We searched for the strain along [001] under uniaxial stress at which the transverse strain of B2PN (Cm) equals 0.6 % to within 0.1 %. All runs used PBE+D3 as implemented in SIESTA. The accessible settings are restricted to -2.4, -1.2, +1.2 and +2.4 %.

At +2.4 %, the first calculation gave −0.6 %. So far the result is too low. It is known that a crystal that is stretched in one direction usually shrinks across it. The search therefore moves to +1.2 %. There the value is −0.3 %.

A straight line through the last two runs reaches the target at about −2.4 %. The nearest available setting is −2.4 %, which gave 0.6 %. This meets the tolerance. In total, the search required three runs.